This section looks for the biaxial strain in the (001) plane that gives LaH2 (fluorite) a c-axis product of resistivity and mean free path of 16.35 ×10⁻¹⁶ Ω m², allowing a tolerance of 0.04 ×10⁻¹⁶ Ω m². The calculations were carried out with PBEsol in the unnamed code. It should be said that runs could only be carried out at -1, -0.5, +0.5 and +1 %, and no intermediate settings were considered.

The search began with a run at −1 %, giving 17.17 ×10⁻¹⁶ Ω m². The first run used the setting at one end of the available range, and the value it gave was too high. This meant that only the settings on one side of it were left to try, so the next run used +0.5 %, which gave 16.56 ×10⁻¹⁶ Ω m². A straight line through the last two runs reaches the target at about +1.02 %. The nearest available setting is +1 %, which gives 16.37 ×10⁻¹⁶ Ω m². The result is within the tolerance of the target, so the search finished after three runs.